The aim is to find the biaxial strain in the (111) plane at which the mean nearest-neighbour distance of HfTa3C4 (Pm-3m) reaches 2.2729 Å within 0.0020 Å. Each run uses PBE in the unnamed plane-wave code. Only the settings 0, +1, +2 and +3 % are available for calculation.

Starting at +1 %, the result is 2.2665 Å. The search has so far given a value that is too low. We used the fact that stretching a crystal usually moves its atoms apart to choose the next setting. That setting is +3 %. The result is 2.2876 Å. A straight line through the last two runs reaches the target at about +1.6 %. The nearest available setting is +2 %, which gives 2.2769 Å. The search ends without a setting that meets the tolerance. The two neighbouring settings +1 % and +2 % bracket the target of 2.2729 Å. Their results both lie outside the tolerance. The closest result is 2.2769 Å, obtained with +2 %. Interpolating linearly between them gives about +1.6 %.